### Share of S replaced by Te and the mean nearest-neighbour distance of ZnS (zinc blende)

This section asks one question. What share of S replaced by Te gives ZnS (zinc blende) a mean nearest-neighbour distance of 2.4826 Å, within 0.0100 Å? Runs with Stillinger-Weber in LAMMPS settle it. The available settings are 0, 25, 50, 75 and 100 %. No others can be used.

The search begins at 25 %, with a result of 2.4098 Å. This is too low. One run does not show which way to go. So a second run is made at 50 %. It gives 2.4558 Å. The last two runs suggest, on a straight line, about 65 %. So the next run is at 75 %, the nearest setting. It gives 2.4866 Å. This is within the tolerance, and the search ends.